Using r2SCAN in VASP, we searched for the biaxial strain in the (100) plane at which the density of Si3GeSnC3 (Cm) equalled 4.602 g/cm³ within 0.006 g/cm³. The available settings were -0.5, 0, +0.5 and +1 %, and no calculations were made between or beyond them.

Starting at 0 %, we found 4.678 g/cm³. At this stage the value was too high. It is known that stretching a crystal usually lowers its density. The search therefore continued with +1 %, and the result was 4.599 g/cm³. This was within the tolerance of the target, and the search ended after two runs. Interpolating between the runs, exactly 4.602 g/cm³ would have been reached at about +0.962 %.